A search for a set electron affinity across films with (110) faces that contain chlorine

We search 12 films with (110) faces that contain chlorine for an electron affinity of 3.73 eV within 0.10 eV, running r2SCAN in VASP on one candidate after another.

Earlier calculations supply the mean nearest-neighbour distance for every candidate. The table collects these values.

```
candidate,crystal structure,film,mean nearest-neighbour distance (Å)
CsTlICl(110),P4mm,10.3 Å,3.1837
CuCl(110),zinc blende,5.6 Å,2.2518
Rb2ICl(110),P4/mmm,8.8 Å,3.4720
TlCl(110),rock salt,11.2 Å,3.1016
SrCaPCl(110),P4/mmm,12.1 Å,2.8791
Cs2NaInCl6(110),Fm-3m,11.1 Å,2.7522
CaBrCl(110),P2/m,10.6 Å,2.7525
SrCl2(110),fluorite,7.3 Å,2.9595
Na3BrCl2(110),I4/mmm,11.4 Å,2.7884
LiCl(110),rock salt,3.6 Å,2.2929
KCl(110),CsCl type,15.9 Å,3.2441
Cs2SnCl6(110),Fm-3m,14.6 Å,2.7113
```

Within films with (110) faces that contain chlorine, a larger mean nearest-neighbour distance mostly means a smaller electron affinity, as earlier results show. This trend steers the selection. Starting with LiCl(110), we obtain 1.32 eV. The result falls short of the target. We move to a smaller mean nearest-neighbour distance and take CuCl(110) (2.2518 Å), which yields 3.72 eV. This crystal satisfies the target of 3.73 eV within the tolerance, and the search closes after two runs.